We search 11 crystals of the CsCl type that contain ruthenium for a maximum zone-centre phonon frequency without LO shift of 159 cm⁻¹, with a tolerance of 4 cm⁻¹. Candidates are calculated one by one using PET-MAD-S 1.6 in UPET 0.3.1. The mean atomic mass of every candidate is already known and is listed below.

| candidate | mean atomic mass (u) |
|---|---|
| ScRu | 73.01 |
| AlRu | 64.03 |
| RuSi | 64.58 |
| NbRu | 96.99 |
| ZrRu | 96.15 |
| HfRu | 139.78 |
| AgRu | 104.47 |
| TiRu | 74.47 |
| TaRu | 141.01 |
| GaRu | 85.40 |
| PtRu | 148.07 |

Within crystals of the CsCl type that contain ruthenium, earlier results show that the maximum zone-centre phonon frequency without LO shift is mostly lower when the mean atomic mass is higher. Candidates are chosen with this in mind. For RuSi, the first candidate, the calculation gives 246 cm⁻¹. The value is too high. AgRu, with a higher mean atomic mass of 104.47 u, comes next and gives 219 cm⁻¹. The result exceeds the target. We pick a crystal with a higher mean atomic mass, HfRu at 139.78 u, and obtain 157 cm⁻¹. This is the crystal the search was looking for.